The question addressed here is at which biaxial strain in the (010) plane the minimum direct gap of AlGaIn2O6 (Cm) equals 1.98 eV to within 0.01 eV. Calculations with PBEsol in Quantum ESPRESSO are used to answer it. The available runs are restricted to the settings -0.5, 0, +0.5 and +1 %.

The first run, at 0 %, gives 1.93 eV.
This is below the target, and a single run does not show in which direction to move. A second run is therefore made at +0.5 %. It gives 1.89 eV.
A linear estimate from the last two runs places the target near -0.62 %. The closest setting available, -0.5 %, yields 1.97 eV.
This meets the target within the tolerance, and the search is concluded.